What we want is the share of O replaced by Cl at which BiVO4 (I4_1/a) has a lattice parameter c of 11.699 Å, give or take 0.020 Å. To find it, we run PBEsol calculations in the unnamed plane-wave code. The runs available to us cover 0, 3.12, 6.25 and 12.5 %, and nothing in between.

First we try 12.5 %, which gives 12.037 Å. Look at where we started: an end of the range, and the value was already too high. Only one direction is left, so we go to 6.25 %, which gives 11.738 Å. That went the right way but not far enough, so we go on to 3.12 %, which gives 11.657 Å. So the search ends without a hit. 3.12 % and 6.25 % are neighbours, and 11.699 Å falls between their results, but neither is within the tolerance. The closer one is 6.25 %, at 11.738 Å. A straight line between the two reaches 11.699 Å at about 4.7 %.